Finding the biaxial strain in its plane that gives PtSnSe4 (single layer) the wanted ionisation energy

Calculations with GPAW 26.7.0 at the PBEsol level are employed to determine the biaxial strain in its plane at which the ionisation energy of PtSnSe4 (single layer) equals 5.52 eV within 0.01 eV. Because runs can be performed only at 0, +0.5, +1 and +2 %, the discussion that follows is confined to these settings.

The search begins at +2 %, where the result is 5.59 eV. A value that is too high at the very end of the range leaves only the settings on one side to be tried, and the search accordingly moved to +0.5 %, where the result was 5.49 eV. Linear estimation from the two most recent results places the target near +0.95 %. The closest setting on offer is +1 %, where the result is 5.53 eV. This lies within the tolerance, and the search ended there.